Sequential r2SCAN calculations in the unnamed code are used to identify, among 11 crystals that contain zirconium, a crystal with a formation energy of -1.1238 eV/atom within 0.1000 eV/atom. From earlier calculations, the candidates have the following mean nearest-neighbour distances:

| candidate | structure | mean nearest-neighbour distance (Å) |
|---|---|---|
| Zr4AsN3 | Pm-3m | 2.4288 |
| ZrHfC2 | P4/mmm | 2.3380 |
| ZrTiSi2Ge2 | F222 | 2.6383 |
| ZrCoF6 | Fm-3m | 2.0122 |
| ZrIn3N4 | Pm-3m | 2.3417 |
| Zr2TiO6 | P-3m1 | 2.1138 |
| ZrTi3N4O2 | Amm2 | 1.8996 |
| ZrZnCu2Se4 | I-4 | 2.4468 |
| ZrVSi2 | Pmmm | 2.6457 |
| ZrHfTi2O8 | I-4m2 | 1.8497 |
| Sr2ZrHfO6 | Fm-3m | 2.2333 |

Among crystals that contain zirconium, previous calculations indicate that those with a larger mean nearest-neighbour distance mostly have a higher formation energy, which is used to select the next candidate.

For ZrIn3N4, the first candidate, the calculated formation energy is -0.2824 eV/atom.

The next candidate, Sr2ZrHfO6, has a smaller mean nearest-neighbour distance of 2.2333 Å, chosen because the last result was too high. Its result is -3.5808 eV/atom.

Linear estimate: mean nearest-neighbour distance of about 2.3140 Å. Among the remaining candidates, ZrHfC2 (2.3380 Å) is nearest and yields -1.0997 eV/atom.

This crystal is therefore identified as the one sought, and no further candidates are examined.